Target: an electron affinity of 2.409 eV for BaSe (rock salt), within 0.020 eV. Setting: thickness of a film with (001) faces. Method: PBE+rVV10L in VASP. We used structures relaxed with PBEsol. Calculations are available only at 6.6, 9.9, 13.1 and 16.4 Å.

A first run at 6.6 Å yields 2.157 eV. The search began at an end of the available settings. That result falls short of the target. The next candidate is 9.9 Å, on the only side left. It yields 2.405 eV. The target is reached within the tolerance. In total, two runs were made.